Suppose we want the electron affinity of BeO (P4_2/mnm) to be 0.65 eV, within 0.01 eV. At which thickness of a film with (100) faces does this happen? We find out through calculations with PBE0@PBE, run in GPAW. It is important to know that the atomic positions and cell shapes came from an earlier relaxation with PBE. Only 4.6, 7, 9.3 and 11.6 Å are available as settings for the runs, and any answer must be chosen from among them.

To get started, we calculate at 4.6 Å and obtain 0.88 eV.

Since the first run sat at the edge of the available settings and its value was too high, all remaining candidates lie on one side. Of these, 7 Å comes next, and it gives 0.65 eV. The result lies within the tolerance, which means the search is finished. Reaching 0.65 eV took two runs.